## Screening crystals that contain selenium for a given shear modulus

Here 11 crystals that contain selenium are screened for a shear modulus of 27.26 GPa, within 0.90 GPa. The shear modulus of each candidate is computed separately with vdW-DF-cx in SIESTA. The candidates are listed below together with their volume per atom. Each value is taken from earlier calculations.

```
candidate           volume per atom (Å³)
CdHgSeS (P3m1)                     26.72
PtSe2 (CdI2 type)                  20.81
Cd4Te3Se (P-43m)                   32.65
Zn4TeSe3 (P-43m)                   24.78
Al3CuP2Se2 (P-4m2)                 21.53
HgSe (zinc blende)                 28.60
HfSeS (P2/m)                       22.95
InSe (R3m)                         29.78
Zn4Te3Se (P-43m)                   27.70
Sc2GaInSe6 (R3)                    24.09
Sn2SeS (R-3m)                      26.08
```

For crystals that contain selenium, earlier results link volume per atom and shear modulus. Those with a larger volume per atom mostly have a lower shear modulus. This relation guides the choice.

HgSe is calculated first. The result is 6.50 GPa. Since the result is too low, PtSe2 is chosen next for its smaller volume per atom of 20.81 Å³. It yields 32.73 GPa. A straight line through the last two points indicates a volume per atom of about 22.43 Å³, and HfSeS, whose volume per atom of 22.95 Å³ is the nearest among the rest, returns 27.54 GPa. The result meets the target of 27.26 GPa within the tolerance. This crystal is the one sought, and the search ends after three runs.